At which share of P replaced by As does the mean nearest-neighbour distance of CdGeP2 (I-42d) reach 2.393 Å, within 0.004 Å? Calculations with r2SCAN in the unnamed code answer this. Calculations are available only at the following settings: 0, 25, 50, 75 and 100 %.

A first run at 50 % yields 2.428 Å. This is too high, and a single run does not show which way to go. So a second run is made at 25 %. It gives 2.405 Å. The change was in the right direction but not large enough. So we move further, to 0 %, which gives 2.394 Å. This is within the tolerance of the target, so the search ends here.

The following table gathers every run from this section, in the order in which it was performed.

```
share replaced (%),mean nearest-neighbour distance (Å)
50,2.428
25,2.405
0,2.394
```